Finding among crystals that contain zinc a crystal with a target effective electron mass

Out of 9 crystals that contain zinc, the aim was to find one with an effective electron mass of 0.41 mₑ, allowing 0.02 mₑ. Candidates were calculated one after another with PBEsol in SIESTA.

Before the search, we gathered the band gap of each candidate from earlier calculations:

```
candidate          band gap (eV)
Zn8Te3Se3S2 (Pm)           0.788
MgZn5O6 (Cm)               1.235
Zn2TeSe (Pmc2_1)           1.130
ZnPbS2 (P-4m2)             0.745
CaZn2As2 (P-3m1)           0.543
Sc2ZnGeO6 (I4/m)           2.009
MgZnAl4O8 (F-43m)          4.496
Ba2Zn3PbO6 (C2)            2.489
Mg4ZnS5 (C2/m)             1.908
```

Among crystals that contain zinc, earlier results showed that the effective electron mass was mostly larger where the band gap was larger. The search followed this trend.

1. The search started with Zn2TeSe. Its effective electron mass was 0.09 mₑ.
2. The last value fell short of the target, so Sc2ZnGeO6, with its larger band gap of 2.009 eV, was calculated next, giving 1.63 mₑ.
3. A straight line through the last two results put the target at a band gap of about 1.313 eV. Of the remaining candidates, MgZn5O6 came nearest, at 1.235 eV, and gave 0.19 mₑ.
4. Since the value was below the target, the search moved to a larger band gap with Mg4ZnS5, at 1.908 eV, which gave 0.34 mₑ.

After four runs, the search was stopped. The results gathered and the guiding rule placed the band gap of the wanted crystal between 1.908 eV and 2.009 eV, but no remaining candidate had a value there. Of the crystals computed, Mg4ZnS5 came closest, with 0.34 mₑ.